# Finding the biaxial strain in the (0001) plane at which MoTeS (R3m) reaches a given mean nearest-neighbour distance

The target is a mean nearest-neighbour distance of 2.5285 Å for MoTeS (R3m), with a tolerance of 0.0010 Å. The setting to be varied is the biaxial strain in the (0001) plane. All runs use vdW-DF-cx in SIESTA 5.4.2. Runs are possible at -1.2, 0, +1.2 and +2.4 %, and at no other setting.

The search starts at +1.2 %, which gives 2.5448 Å. So far the result is too high. It is known that stretching a crystal usually moves its atoms apart. The search therefore moves to 0 %. The value there is 2.5362 Å.

Drawing a straight line through the last two points, we expect the target near -1.1 %. The run at -1.2 %, the nearest setting, gives 2.5282 Å. This lies within the tolerance of the target, so the search ends.